Here is our question. At which pressure does the minimum direct gap of RbSrLaTeO6 (F-43m) reach 3.401 eV, within 0.020 eV? We answer it with PBE calculations in GPAW. Only the following settings can be chosen for a run: 0, 1.5, 3, 4.5 and 6 GPa.

We begin at 0 GPa. The first run gives 3.100 eV. A result that is too low at the outermost setting leaves only one direction open. The subsequent run therefore used 1.5 GPa, for which the value was 3.207 eV. Let us use a straight line through the last two results. It suggests about 4.2 GPa. The closest setting we can run is 4.5 GPa. The result there is 3.411 eV. We have hit the target within the tolerance. The search is over.